### Share of Sn replaced by Ge and the volume per atom of SnO2 (I4_1/amd)

The task is to find the share of Sn replaced by Ge at which the volume per atom of SnO2 (I4_1/amd) reaches 12.410 Å³, within 0.200 Å³. Rigid-ion Morse calculations in LAMMPS 22 Jul 2025 provide the answer. The available runs cover 0, 25, 50, 75 and 100 % and no settings in between.

The search begins at 50 %, which gives 11.691 Å³. The value falls short of the target. A single run gives no direction, so we try 100 % next and get 10.188 Å³. The linear estimate from the last two runs puts the target near 26 %. We run the closest setting, 25 %, and get 12.423 Å³. That meets the target of 12.410 Å³ within the tolerance, and the search stops.